### Search among crystals of space group P2 for a target band gap

Among 12 crystals of space group P2, one with a band gap of 2.11 eV (tolerance 0.20 eV) is sought. Each candidate is calculated in turn at the r2SCAN level in VASP 6.6.1. Values of volume per atom for each candidate, from earlier calculations, are listed below.

```
candidate      volume per atom (Å³)
AlGa2InP2N2                  16.386
ZrTiNb4Si12                  14.770
Si4GeSn3                     25.491
NbSiGeO6                     17.115
TaAl2BiO8                    10.434
MgCdMo2O8                    11.735
ScTa2InO8                    11.949
Si2GeSn3O12                  15.786
ZrHfTi2Si4Ge4                16.038
YScTaNbO8                    12.164
MgCuMo2O8                    10.820
LaTiTaNbO8                   12.706
```

The selection uses a trend from earlier results for crystals of space group P2: where the volume per atom is larger, the band gap is mostly smaller. First run: ZrTiNb4Si12, with a band gap of 0.00 eV. Too low. Moving to a smaller volume per atom, the next run is TaAl2BiO8 (volume per atom 10.434 Å³), with a result of 2.08 eV. This meets the target of 2.11 eV, so the search ends with this crystal after two runs.